# A screen of crystals that contain silver for a chosen cohesive energy

Among 10 crystals that contain silver, one with a cohesive energy of 3.76 eV/atom, within 0.07 eV/atom, was searched for by calculating candidates one by one with PBEsol in VASP. For the geometries, we relied on an earlier relaxation with r2SCAN.

Each candidate's mean atomic mass, known in advance, appears in the table below.

\begin{tabular}{lr}
\hline
candidate & mean atomic mass (u) \\
\hline
AgCSN (R3m) & 41.5 \\
AlAgO2 (P3m1) & 41.7 \\
AgGeBO4 (I-4) & 36.5 \\
AlAgS2 (P3m1) & 49.7 \\
AlAgO2 (R-3m) & 41.7 \\
AgSiBO4 (I-4) & 30.1 \\
AgPN2 (I-42d) & 41.7 \\
GaAgSe2 (P-4m2) & 83.9 \\
AgGaS2 (P3m1) & 60.4 \\
GaAgO2 (P3m1) & 52.4 \\
\hline
\end{tabular}

For crystals that contain silver, earlier results indicate that the cohesive energy is mostly lower where the mean atomic mass is higher. This served as a guide in the search.

For AgGeBO4, the first candidate, the calculated cohesive energy is 5.50 eV/atom. Being too high, the value calls for a higher mean atomic mass. For AgGaS2, with 60.4 u, the result is 3.63 eV/atom. From the last two results, a straight line meets the target at a mean atomic mass of roughly 58.7 u. Among those left, GaAgO2 is nearest with 52.4 u, and its result is 4.44 eV/atom. With the results in hand and the search rule applied, the wanted crystal is expected to have a mean atomic mass between 52.4 u and 60.4 u. Among the candidates not yet tried, none lies in that range, and the search therefore ends here. The closest value was found for AgGaS2, namely 3.63 eV/atom.